### Finding a wanted electron affinity among films that contain oxygen

Target: an electron affinity of 1.723 eV, within 0.080 eV, among 11 films that contain oxygen. Candidates are computed in turn with revPBE in SIESTA 5.4.2.

Earlier calculations give the band gap of each candidate:

<table>
<tr><th>candidate</th><th>crystal structure</th><th>film</th><th>band gap (eV)</th></tr>
<tr><td>HfGeO4(10-10)</td><td>P6_3mc</td><td>5.2 Å</td><td>1.237</td></tr>
<tr><td>Ag6SO2(111)</td><td>–</td><td>8 Å, S at the surface</td><td>0.935</td></tr>
<tr><td>TiO2(010)</td><td>Pnma</td><td>5.6 Å</td><td>3.346</td></tr>
<tr><td>HfO2(001)</td><td>rutile</td><td>4.8 Å</td><td>2.775</td></tr>
<tr><td>NaBiO2(001)</td><td>C2/c</td><td>7.2 Å</td><td>1.336</td></tr>
<tr><td>Ag2O(111)</td><td>–</td><td>8 Å, O at the surface</td><td>0.669</td></tr>
<tr><td>TiSnO4(010)</td><td>–</td><td>10 Å, O at the surface</td><td>1.358</td></tr>
<tr><td>YTaO4(100)</td><td>I-4m2</td><td>8.0 Å</td><td>3.515</td></tr>
<tr><td>In2O3(0001)</td><td>R-3c</td><td>4.9 Å</td><td>1.270</td></tr>
<tr><td>Nb2O5(100)</td><td>C2/m</td><td>19.4 Å</td><td>1.258</td></tr>
<tr><td>Ag6SeO2(111)</td><td>–</td><td>8 Å, Se at the surface</td><td>0.881</td></tr>
</table>

The choice is guided by earlier results for films that contain oxygen: a larger band gap has mostly come with a smaller electron affinity.

First up is NaBiO2(001), at 2.619 eV. To come down, the next choice is HfO2(001), whose band gap of 2.775 eV is larger. It gives 1.672 eV. HfO2(001) meets the target with 1.672 eV, after two runs.